The aim was to find which of 8 crystals that contain rhodium had a transverse speed of sound of 2.5 km/s, within 0.1 km/s. The transverse speed of sound was calculated with PBEsol in SIESTA 5.4.2, one candidate at a time.

Earlier calculations had already given the mean nearest-neighbour distance of every candidate. These values were as follows.

<table>
<tr><th>candidate</th><th>structure</th><th>mean nearest-neighbour distance (Å)</th></tr>
<tr><td>CuRh3</td><td>Pmmm</td><td>2.624</td></tr>
<tr><td>In2Rh</td><td>antifluorite</td><td>2.734</td></tr>
<tr><td>AlRh</td><td>CsCl type</td><td>2.582</td></tr>
<tr><td>TaCo2Rh</td><td>P4/mmm</td><td>2.600</td></tr>
<tr><td>YRh3B</td><td>Pm-3m</td><td>2.252</td></tr>
<tr><td>Cu2AgRh</td><td>P2/m</td><td>2.639</td></tr>
<tr><td>RhSi</td><td>P2_13</td><td>2.482</td></tr>
<tr><td>CuAg2Rh</td><td>Cmmm</td><td>2.717</td></tr>
</table>

The choice of candidates followed earlier results for crystals that contain rhodium, in which a larger mean nearest-neighbour distance mostly came with a lower transverse speed of sound.

First, AlRh was calculated, giving 3.5 km/s.

Since the value was above the target, the search moved to a larger mean nearest-neighbour distance with In2Rh, at 2.734 Å, which gave 1.9 km/s.

A linear estimate from the last two results placed the target near a mean nearest-neighbour distance of 2.677 Å. The closest remaining candidate was Cu2AgRh, at 2.639 Å, which gave 2.4 km/s.

The result matched the target of 2.5 km/s within the tolerance, so this crystal was the one sought.